## Tuning the minimum direct gap of Al3As2P (P3m1) by pressure

Calculations with PBE+D3(BJ) in Quantum ESPRESSO were used to locate the pressure at which the minimum direct gap of Al3As2P (P3m1) came to 2.37 eV, within 0.01 eV. The crystal structures had been relaxed with PBEsol before these calculations. Only the settings 0, 1, 2, 3 and 4 GPa were available for the calculations.

The first run, at 2 GPa, gave 2.27 eV.

The result fell short of the target. Since one run could not indicate the direction, a further run followed at 3 GPa, which gave 2.32 eV.

A straight line through the last two runs reached the target at about 4.0 GPa. The nearest available setting, 4 GPa, gave 2.37 eV.

The target of 2.37 eV was thus met within the tolerance, and no further runs were made.